Searching crystals of four elements for a target band gap

Search among 13 crystals of four elements for a band gap of 9.09 eV within 0.30 eV, calculating one candidate at a time with DSH in VASP 6.6.1. Relaxation of the structures was done earlier, with HSE06. Mean atomic mass, already known, for each candidate:

```
candidate,mean atomic mass (u)
LaAlAu2O4 (C2/m),77.98
Cs2AgBiCl6 (Fm-3m),79.54
Li6PClO5 (F-43m),14.47
La2ScAlO6 (R-3),44.58
LaInAu2O4 (C2/m),88.96
Li6PBrO5 (F-43m),17.89
SiSnPb2O8 (Immm),57.43
LiNb2AgO6 (R3),39.66
Hf2SiGeO8 (I-4m2),48.81
ZnAlSbSe (R3m),73.27
Al4GaSb2As3 (I-4m2),64.59
LaYAl2O6 (P4/mmm),37.78
AlGaTeS2 (Pmm2),57.69
```

For crystals of four elements, earlier results link a higher mean atomic mass mostly to a smaller band gap, which guides the next choice. The first candidate, Li6PClO5, gives 9.44 eV. This is too high, so a crystal with a higher mean atomic mass is taken next: Li6PBrO5, whose mean atomic mass is 17.89 u. It gives 8.98 eV. 8.98 eV for Li6PBrO5 meets the target of 9.09 eV, after two runs.